This search goes through 15 films that contain selenium looking for a minimum direct gap of 0.7 eV within 0.1 eV. The minimum direct gap of each candidate comes from a separate PBE calculation in CP2K. Each candidate's mean nearest-neighbour distance is known from previous calculations and is listed below.

```
candidate        crystal structure                    film  mean nearest-neighbour distance (Å)
AlAgSeS(010)                    Cc                   4.1 Å                                 2.34
PbSe(001)                rock salt                  15.4 Å                                 2.99
Pb3Se2S(001)                  Immm                  13.0 Å                                 2.87
ZrSe2(100)                  Pca2_1                  13.3 Å                                 2.61
Cd2SeS(11-20)                  R3m                   6.4 Å                                 2.55
HgSe(10-10)                 P3_221                   4.9 Å                                 2.63
Ca3Se2S(11-20)               P-6m2                   6.1 Å                                 2.78
ZnCdTeSe(11-20)                R3m                   8.6 Å                                 2.55
Hf3Se2O4(001)                    –  8 Å, Se at the surface                                 2.15
YPbPSe(110)                 P4/mmm                  11.8 Å                                 2.84
Zr3Se2O4(100)                    –  8 Å, Se at the surface                                 2.34
Sn2SeS(11-20)                 R-3m                   4.2 Å                                 2.71
SrAgSeF(100)                P4/nmm                  10.5 Å                                 2.57
Si5Se2O8(001)                    –  9 Å, Se at the surface                                 1.69
SnPbSeS(11-20)                 R3m                   8.5 Å                                 2.74
```

Earlier results for films that contain selenium show that those with a larger mean nearest-neighbour distance mostly have a smaller minimum direct gap. This guides which candidate to try next.

Our first calculation is for Zr3Se2O4(100), with a result of 2.1 eV.

We need to come down, so we try Pb3Se2S(001), whose mean nearest-neighbour distance of 2.87 Å is larger. The calculation gives 1.0 eV.

That is too high, so we move to a crystal with a larger mean nearest-neighbour distance: PbSe(001), at 2.99 Å. It gives 0.7 eV.

That matches 0.7 eV within the tolerance, so this crystal is the one, found after three runs.